The aim is to find the pressure at which the change in volume per atom of MnCd2Rh (Heusler) comes to -1.5 %, within 0.2 %. Calculations with SevenNet-0 in SevenNet are used for this. The runs are restricted to the settings 1.5, 3, 4.5 and 6 GPa. Intermediate values cannot be computed.

A first run is made at 6 GPa. It gives -5.9 %. The first value, obtained at the extreme setting, falls short of the target. Only one side is left open, and the next run, with 3 GPa, gives -3.1 %.

A linear estimate through the two latest runs gives about 1.3 GPa. The run at the nearest setting, 1.5 GPa, yields -1.6 %. The result lies within the tolerance of the target value, so the search is complete after three runs.